The workflow varies the thickness of a film with (110) faces for TlBr (rock salt). It stops when the calculated ionisation energy is within 0.03 eV of 5.59 eV. All runs use PBEsol in SIESTA 5.4.2. The available settings are limited to 4.6, 9.3, 13.9 and 18.6 Å.

Run one uses 9.3 Å. It yields 5.27 eV. This value is too low. A single run does not show which direction raises it. A second run is therefore made at 18.6 Å. It gives 5.06 eV.

The direction was wrong. A run at 4.6 Å, on the opposite side, follows. The result is 5.59 eV. The result is close enough to the target. The search finishes after three runs.